This search asks at which strain along [100] under uniaxial stress SiGe4SnN8 (Pm) reaches a minimum direct gap of 1.981 eV, within 0.004 eV. SIESTA 5.4.2 with PBE+D3(BJ) supplies the values. A relaxation with PBEsol precedes these calculations and supplies the structures. Only the settings -2.4, -1.6, -0.8 and 0 % are available for a run, and the search stays within them.

At 0 %, the first calculation yields 1.945 eV. The search starts at the end of the available range, but the value there is too low. As a result, every remaining candidate lies on one side, and -0.8 % comes next. It yields 1.979 eV. The result falls within the tolerance, which completes the search.